Among 17 crystals that contain gallium, the one with a band gap of 0.703 eV is to be found, to within 0.100 eV. The candidates are calculated one at a time in PySCF with LDA. A different method, PBEsol, had been used to relax the crystal structures before these calculations were made.

The mean atomic mass of each candidate is already known and is listed in the following table.

```
candidate   structure  mean atomic mass (u)
GaN           WC type                    42
AlGa2Sb3       P6_3mc                    89
GaInN2         P4/mmm                    53
GaInCdSe4        P222                    88
Ga2AsP          P-4m2                    61
GaB3P4          P-43m                    28
Ga2O3            R-3c                    37
LuScGa2O6       P-3m1                    46
GaInCu2O4       P-3m1                    47
Al2GaInN4       P-42m                    37
Ga3AlN4         P-43m                    37
Al3GaAs2P2      P-4m2                    45
Ga3InSb4         P3m1                   101
Ga2Cu2SeS3         Pc                    55
AgGaS2          I-42d                    60
AlGa2N3        P6_3mc                    35
Ga3BP4          P-43m                    43
```

For crystals that contain gallium, the mean atomic mass and the band gap have mostly moved in opposite directions in earlier results: a higher mean atomic mass went with a smaller band gap. The next candidate is chosen on this basis.

The first candidate is Al3GaAs2P2, for which a band gap of 1.451 eV is obtained. A higher mean atomic mass should bring the value down, so AgGaS2 is chosen, with 60 u. Its result is 0.757 eV. This crystal is therefore the one that was looked for, and the search is complete.